Among 10 crystals that contain titanium, one with a volume per atom of 12.08 Å³ to within 0.40 Å³ is sought. Candidates are calculated one after another, using PBEsol in VASP 6.6.1.

Known values of the mean atomic mass are available for all candidates and are given in the following table.

| candidate | structure | mean atomic mass (u) |
|---|---|---|
| Ti4Nb2C3N3 | Pm | 38 |
| TiGe2O6 | I4/mmm | 32 |
| Ti2MoN3 | I4/mmm | 39 |
| TiTaC2 | P6_3mc | 63 |
| Ti3Nb2W3N8 | P3m1 | 62 |
| Ti2Sn2Pb3C3 | P3m1 | 99 |
| ZrTiNb4N6 | C2 | 50 |
| TiIn | Pmma | 81 |
| Ti4Si7Ge | C2 | 38 |
| TiMoPb2O6 | P4/mmm | 65 |

Within crystals that contain titanium, earlier results associate a higher mean atomic mass mostly with a larger volume per atom, which guides the choice.

1. The first candidate is Ti2Sn2Pb3C3, with a calculated volume per atom of 20.38 Å³.
2. As the result lies above the target, ZrTiNb4N6 is chosen next for its lower mean atomic mass of 50 u. It yields 10.51 Å³.
3. A linear estimate from the last two results puts the target near a mean atomic mass of 58 u. The nearest remaining candidate is Ti3Nb2W3N8 (62 u), which yields 9.99 Å³.
4. The result for Ti3Nb2W3N8 moved away from the target, contrary to the rule of thumb, so the mean atomic mass alone does not determine the outcome. The search continues. Since the value falls short of the target, the search moves to a higher mean atomic mass and takes TiMoPb2O6 (65 u). Its result is 12.31 Å³.

This meets the target within the tolerance, and the crystal sought is thus identified.